Target band gap in crystals of space group C2/c

Which of 11 crystals of space group C2/c has a band gap of 4.0 eV, within 0.2 eV? We calculate the band gap for one candidate at a time with GLLB-SC in GPAW. Before these calculations, all structures had been relaxed with r2SCAN. Each candidate's mean atomic mass is already known. It is listed below.

```
candidate,mean atomic mass (u)
CaZnSi2O6,26
Si2SnO6,30
CaC2,21
SnO2,50
Pb3TeSe2,151
TiSi2O6,22
Si2GeO6,25
SrTe2C2N2,56
V2O5,26
Cd2As3I,96
YIn2N3,60
```

In earlier results for crystals of space group C2/c, the mean atomic mass and the band gap mostly move in opposite directions. A higher mean atomic mass points to a smaller band gap. This guides the search.

Candidate 1 is YIn2N3, with a result of 1.8 eV.

This is too low. So a crystal with a lower mean atomic mass is next: CaC2, with 21 u. It gives 4.1 eV.

This is the crystal the search looked for.